**Finding the pressure at which W3MoO12 (Pmm2) reaches a target lattice parameter a**

The aim is the pressure at which W3MoO12 (Pmm2) has a lattice parameter a of 5.30 Å, to within 0.01 Å. Calculations use PBEsol in VASP. The choice is limited to 0, 4, 8 and 12 GPa, since calculations are possible at these settings and at no others.

At 0 GPa, the first calculation gives 5.32 Å. It is known that pressure usually shortens the lattice parameters. Because the current value is too high, the next run used 8 GPa and obtained 5.27 Å. The last two runs, joined by a straight line, point to about 3.2 GPa. At 4 GPa, the nearest available setting, the result is 5.29 Å. That result is within the tolerance, and the search stops after three runs.